Which of 8 crystals of two elements has a maximum instantaneous d-shell moment of 1.58 μB within 0.03 μB? To answer this, candidates were calculated one after another using PBEsol+DMFT as implemented in w2dynamics. The structures employed here were taken from earlier relaxations performed with r2SCAN. DMFT describes the paramagnet at 600 K. The maximum lasting d-shell moment of each candidate, as known from earlier calculations, is listed in the table below.

| candidate | max. lasting moment of a d shell (μB) |
|---|---|
| RhIr (R-3m) | 0.106 |
| MnAu3 (Cu3Au type) | 3.942 |
| NbSe (WC type) | 0.152 |
| Ta6Nb (C2/m) | 0.123 |
| In2Co (P4/mmm) | 0.215 |
| Rh2Ir (Immm) | 0.093 |
| NbO2 (rutile) | 0.167 |
| Mn2Ga (I4/mmm) | 0.558 |

Earlier results for crystals of two elements show that those with a larger maximum lasting d-shell moment mostly have a larger maximum instantaneous d-shell moment, and this trend was used to guide the choice of candidates. Starting with RhIr, the calculated maximum instantaneous d-shell moment is 1.29 μB. Since the result is too low, a candidate with a larger maximum lasting d-shell moment was selected, namely Mn2Ga (0.558 μB), which gives 2.09 μB. From the last two results, a linear estimate gives a maximum lasting d-shell moment of approximately 0.270 μB. Among the candidates not yet calculated, In2Co (0.215 μB) is nearest, and its value is 1.40 μB. Although the rule guiding the search, combined with the results of three runs, indicates that the desired crystal should have a maximum lasting d-shell moment of between 0.215 μB and 0.558 μB, none of the candidates still to be tried lies in that range, and the search therefore ends here. The value closest to the target of 1.58 μB was 1.40 μB, for In2Co.